Search among point defects in crystals that contain arsenic for a given change in volume per atom

Sought among 9 point defects in crystals that contain arsenic: a change in volume per atom of -0.59 %, within 0.06 %. Candidates are calculated one at a time with PBEsol in VASP 6.6.1.

Below are the distances to the site's neighbours of all candidates, as calculated earlier.

| candidate | crystal structure | defect | mean distance to neighbours (Å) |
|---|---|---|---|
| Al3GaAsP3 | Cm | Si-doped, −1% biaxial strain in the (001) plane, cell of 32 atoms | 2.2998 |
| Nb2AsP | Pc | Hf-doped, cell of 32 atoms | 2.6074 |
| AlGaSbAs | R3m | Te-doped, cell of 28 atoms | 2.7022 |
| Al5Ga3Sb4As4 | P3m1 | 20% Be | 2.3864 |
| TaAs2 | C2/m | 4.17% P | 2.6545 |
| AlIn2Sb2As | P3m1 | Ge-doped, +2% biaxial strain in the (0001) plane, cell of 24 atoms | 2.6588 |
| OsAs2 | Pnnm | Co-doped, +0.5% biaxial strain in the (010) plane, cell of 24 atoms | 2.4121 |
| NaZnAs | P4/nmm | 6.25% Te, +2.25% biaxial strain in the (001) plane | 2.8453 |
| Ga3SbAsP | P3m1 | 8.33% Sn | 2.6898 |

In earlier results for point defects in crystals that contain arsenic, distances to the site's neighbours and changes in volume per atom mostly rise together: a larger distance to the site's neighbours usually means a larger change in volume per atom. This guides the choice.

1. Candidate 1 is Te-doped AlGaSbAs, with a change in volume per atom of 0.74 %.
2. The value is above the target, so the next candidate has a smaller distance to the site's neighbours. This is Hf-doped Nb2AsP (2.6074 Å), which gives 0.74 %.
3. Above the target, so a smaller distance to the site's neighbours is tried next. Al5Ga3Sb4As4 with 20% Be, at 2.3864 Å, gives -3.42 %.
4. Below the target, so a larger distance to the site's neighbours is tried next. Co-doped OsAs2, at 2.4121 Å, gives -0.62 %.

This crystal is the one looked for, and the search ends here.